The goal is the biaxial strain in the (001) plane at which Cu4Pd (P4_2/m) has a density of 10.031 g/cm³, to within 0.010 g/cm³. Each run uses MEAM in LAMMPS. The choice of setting is limited to -2.4, -1.2, 0, +1.2 and +2.4 %.

Start at 0 %. This gives 9.969 g/cm³. The result is too low, and stretching a crystal usually lowers its density. So -2.4 % is the next setting. It yields 10.100 g/cm³.

A straight line through the last two runs reaches the target near -1.1 %. The nearest available setting is -1.2 %, which gives 10.030 g/cm³. This meets the target, 10.031 g/cm³, within the tolerance. The search took three runs.